The task is to find which of 12 crystals that contain selenium has a maximum zone-centre phonon frequency without LO shift of 306 cm⁻¹, to within 8 cm⁻¹. The maximum zone-centre phonon frequency without LO shift is calculated for one candidate at a time with PBEsol in CP2K.

Previous calculations provide the volume per atom for each candidate, as follows.

| candidate | volume per atom (Å³) |
|---|---|
| HfTiSe4 (Pc) | 22.10 |
| Ba2HfSe2S2 (I4/mmm) | 28.49 |
| Li2ZnSiSe2S2 (C2) | 20.58 |
| AlAgSe2 (I-42d) | 24.65 |
| Cu2GeSe2S (Imm2) | 20.62 |
| LaTlSe2 (R-3m) | 31.37 |
| ZnSnSe2 (R-3m) | 22.68 |
| LaSe (rock salt) | 27.76 |
| RbK3Se2 (P6/mmm) | 40.20 |
| SnPb4Se5 (I4/mmm) | 28.82 |
| Zn2SeS (P3m1) | 21.05 |
| Pb4Te3Se (Pm-3m) | 33.58 |

For crystals that contain selenium, previous results indicate that the maximum zone-centre phonon frequency without LO shift is mostly lower where the volume per atom is larger. The choice of the next candidate follows this trend.

Starting with Li2ZnSiSe2S2, the maximum zone-centre phonon frequency without LO shift comes out at 506 cm⁻¹. Being too high, this points towards a larger volume per atom. The candidate LaTlSe2, with a volume per atom of 31.37 Å³, gives 155 cm⁻¹. The last two results, joined by a straight line, point to a volume per atom of about 26.73 Å³. LaSe, with 27.76 Å³, is the closest remaining candidate and gives 186 cm⁻¹. Next comes HfTiSe4, chosen for its smaller volume per atom of 22.10 Å³ because the last result was too low, and it yields 294 cm⁻¹. From the last two results, a linear estimate puts the target at a volume per atom of roughly 21.47 Å³. Among those left, Zn2SeS is nearest with 21.05 Å³. It yielded 304 cm⁻¹. That matches the target of 306 cm⁻¹, so this is the crystal being looked for.